Finding the biaxial strain in the (0001) plane that gives Cs2ZrZn3F12 (R-3m) a chosen volume per atom

For Cs2ZrZn3F12 (R-3m), the biaxial strain in the (0001) plane is varied until the volume per atom reaches 18.6 Å³ within 0.1 Å³, with each run calculated by SevenNet-l3i5 in SevenNet. The choice is limited to 0, +1.2, +2.4 and +3.6 %, because runs were possible only at these settings.

Starting at 0 % gives a value of 17.8 Å³. Up to this point the value was too low. It is known that stretching a crystal usually gives it more volume, so the search moved to +1.2 % and obtained 18.1 Å³. The last two runs give a linear estimate of about +3.2 %. The nearest setting to this is +3.6 %, where the result is 18.6 Å³. The result lies close enough to 18.6 Å³ to count as a match, and the search stopped here.